Search over share of Te replaced by Se for a target Debye temperature in CaY2Te4 (P2/m)

For CaY2Te4 (P2/m), the goal is a Debye temperature of 246.7 K within 2.0 K, and the share of Te replaced by Se that gives it is sought through PET-OMat-S calculations in UPET. Runs are possible at 25, 50, 75 and 100 % only, so the answer has to be one of these settings.

At 50 %, the first run yields 231.2 K.

This is too low, and one run does not show which way to go, so a second run is made at 100 %. It gives 262.2 K.

Drawing a straight line through the last two results puts the target at about 75 %. Of the available settings, 75 % is nearest, and it gives 246.2 K.

That result lies close enough to 246.7 K, so no further run is needed.